Calculations with HSE06 in VASP are used to search 9 crystals of space group C2. The target is a minimum direct gap of 1.783 eV, with a tolerance of 0.100 eV. One candidate is calculated at a time. The crystal structures had been relaxed beforehand with PBE+D3(BJ).

Below, the candidates appear with their known mean atomic mass.

```
candidate  mean atomic mass (u)
HfTiI8                    124.2
ZnCdP2S6                   43.2
KCuH2O2                    22.8
KLiH2O2                    13.3
AuAsP2Se7                  80.6
Se5S                       71.2
Hg3TeS2                   132.2
ZrTiI8                    115.4
TeSe5                      87.1
```

Among crystals of space group C2, a higher mean atomic mass mostly goes with a smaller minimum direct gap. We use this to guide the search.

1. The first candidate is ZnCdP2S6. Its minimum direct gap comes out as 3.583 eV.
2. The result lies above the target. We therefore turn to a crystal with a higher mean atomic mass: TeSe5, at 87.1 u. Its value is 0.935 eV.
3. The last two results define a straight line. It reaches the target at a mean atomic mass of about 73.0 u. Among those left, Se5S is closest, at 71.2 u, and gives 1.448 eV.

This search closes without a result after three runs. Its guiding rule and the values found so far point to a mean atomic mass above 43.2 u and below 71.2 u. No candidate left untried lies in that window. The best approach was 1.448 eV, for Se5S.